The question is which biaxial strain in the (001) plane gives Ta3VO10 (Pm) a mean nearest-neighbour distance of 1.863 Å, with a tolerance of 0.001 Å. PBE calculations in VASP settle it. Only the settings -0.8, 0, +0.8 and +1.6 % are available for calculation, and no values in between can be run.

The first run, at 0 %, gives 1.857 Å. That lies below the target. To find the direction, a second run is made at +0.8 %, and it gives 1.854 Å.

Since the last step went the wrong way, the next run is at -0.8 %, on the opposite side. It gives 1.863 Å. Since the result is within the tolerance, the search ends.

The table below lists every run described above, in the order in which they were made.

\begin{tabular}{lr}
\hline
strain (\%) & mean nearest-neighbour distance (Å) \\
\hline
0 & 1.857 \\
0.8 & 1.854 \\
-0.8 & 1.863 \\
\hline
\end{tabular}